Which of 9 films with (11-20) faces that contain arsenic has a work function of 4.825 eV, within 0.070 eV? We calculate the work function one candidate at a time with r2SCAN in the unnamed plane-wave code.

For each candidate, we already know the mean nearest-neighbour distance from previous calculations. The table collects these values.

```
candidate,crystal structure,film,mean nearest-neighbour distance (Å)
SrPtAs(11-20),P6_3/mmc,10.7 Å,2.665
Bi2As(11-20),–,"14 Å, As at the surface",2.715
Ce2AsN(11-20),R-3m,5.6 Å,2.536
Ta2AsP(11-20),P-6m2,5.0 Å,2.531
CoNiAs2(11-20),P-3m1,5.4 Å,2.274
InBiSbAs(11-20),R3m,6.2 Å,2.813
CuSiAsS(11-20),R3m,5.6 Å,2.212
BaPdAs(11-20),P-6m2,10.8 Å,2.750
In4Sb2AsP(11-20),–,"8 Å, As at the surface",2.752
```

We choose candidates using a trend from earlier results for films with (11-20) faces that contain arsenic: where the mean nearest-neighbour distance is larger, the work function is mostly smaller.

1. We begin with CoNiAs2(11-20) and obtain a work function of 5.026 eV.
2. We need a lower result, so we take Ce2AsN(11-20), with a larger mean nearest-neighbour distance of 2.536 Å. The calculation gives 2.925 eV.
3. Too low, so we pick Ta2AsP(11-20), with a smaller mean nearest-neighbour distance of 2.531 Å, and get 4.490 eV.

We close the search with three runs done and no hit. The wanted crystal should have a mean nearest-neighbour distance between 2.274 Å and 2.531 Å, according to the results and the search rule, but the list of untried candidates holds none in that range. The closest value belongs to CoNiAs2(11-20), at 5.026 eV.